### Search over biaxial strain in the (0001) plane for the density of states near the Fermi level of Co2Ni3Cu2 (R3m)

At which biaxial strain in the (0001) plane does the density of states near the Fermi level of Co2Ni3Cu2 (R3m) reach 0.947 states/eV per atom, within 0.004 states/eV per atom? Calculations with PBE in the unnamed plane-wave code answer this. The data set covers -3, -2, -1 and 0 % and no other settings.

We start at 0 %. This gives 1.035 states/eV per atom. The first result, from an end setting, was too high. Settings on one side are all that is left. We try -2 % next. The result is 0.974 states/eV per atom. A linear estimate places the target at about -2.9 %. So the next run is at -3 %, which gives 0.947 states/eV per atom. This is close enough to 0.947 states/eV per atom. The search is complete.